Our question: which of 12 crystals of the WC type has a mean nearest-neighbour distance of 2.65 Å, within 0.02 Å? We calculate the mean nearest-neighbour distance for one candidate at a time, with rev-vdW-DF2 in CP2K 2026.2. The mean atomic mass needs no new calculation. Here are the known values for all candidates.

```
candidate  mean atomic mass (u)
ScN                       29.48
NbSe                      85.94
SiC                       20.05
WC                        97.93
TiTa                     114.41
NbN                       53.46
PtRu                     148.07
MoN                       54.98
NbS                       62.48
RuMo                      98.51
InN                       64.41
WN                        98.92
```

We can use a trend seen in crystals of the WC type. Those with a higher mean atomic mass mostly have a larger mean nearest-neighbour distance.

1. We start with NbN. The result is 2.24 Å.
2. To bring the value up, the next candidate has a higher mean atomic mass: TiTa (114.41 u). The result is 2.90 Å.
3. Fit a straight line to the last two points. The target falls at a mean atomic mass of roughly 91.32 u. We pick NbSe (85.94 u), the nearest one left. We get 2.66 Å.

That is our crystal. In total we made three runs.